The aim was to find which of 10 crystals that contain scandium had a density of 5.61 g/cm³, within 0.20 g/cm³. The density was calculated for one candidate at a time with PET-OMAD-S in UPET. Known values of mean atomic mass for the candidates are listed below.

| candidate | mean atomic mass (u) |
|---|---|
| ScHf3 (P6_3/mmc) | 145 |
| ScIn5N6 (Cm) | 59 |
| ScAl5N6 (R3) | 22 |
| La2ScAlO6 (P4/mmm) | 45 |
| ScTaIn2As2 (F222) | 101 |
| Sc2Al3In3N8 (Cmm2) | 39 |
| ScInHgC2 (P-4m2) | 77 |
| YSc4N5 (I4/mmm) | 34 |
| ScAlGaInO6 (R3) | 35 |
| Sc3TiRu4 (Im-3m) | 73 |

For crystals that contain scandium, earlier results indicated that the density is mostly higher where the mean atomic mass is higher. This was used to pick candidates.

The search started from ScAl5N6, which gave 3.32 g/cm³.

To raise the value, a higher mean atomic mass was needed. ScIn5N6, with a mean atomic mass of 59 u, came next and gave 6.36 g/cm³.

A linear estimate from the last two results placed the target near a mean atomic mass of 50 u. The closest remaining candidate was La2ScAlO6, at 45 u, which gave 6.09 g/cm³.

The value exceeded the target, so the search moved to a lower mean atomic mass, taking ScAlGaInO6 (35 u). It gave 5.62 g/cm³.

The search ended here, since this crystal was the one being looked for.